### Adjustment of pressure to meet a mean nearest-neighbour distance specification for BaZrAl2O6 (P4/mmm)

To find the pressure that brings the mean nearest-neighbour distance of BaZrAl2O6 (P4/mmm) to 1.9838 Å (within 0.0030 Å), a series of optB88-vdW calculations was run in VASP. Runs are available only at 0, 5, 10 and 20 GPa.

The first run, at 20 GPa, gives 1.9589 Å.

So far the value is too low, and pressure usually brings the atoms closer together. On that basis 10 GPa is next. Outcome: 1.9821 Å. This lies within tolerance of the target of 1.9838 Å, and the search ends after two runs.